**Finding the pressure that gives PbTiO3 (P4mm) a target density**

Question: at which pressure does the density of PbTiO3 (P4mm) reach 7.796 g/cm³, within 0.050 g/cm³? Calculations with r2SCAN in VASP answer it. Runs are available only at 0, 4, 8 and 12 GPa.

The search starts at 12 GPa. The result is 8.705 g/cm³.

The value so far is too high. Since pressure raises the density, the next setting is 8 GPa. It gives 8.513 g/cm³.

The last step went the right way, but not far enough. The next run is at 4 GPa, further on. It gives 8.276 g/cm³.

Right direction, but not far enough. So the next run is at 0 GPa. Result: 7.801 g/cm³.

This meets the target of 7.796 g/cm³. No further runs.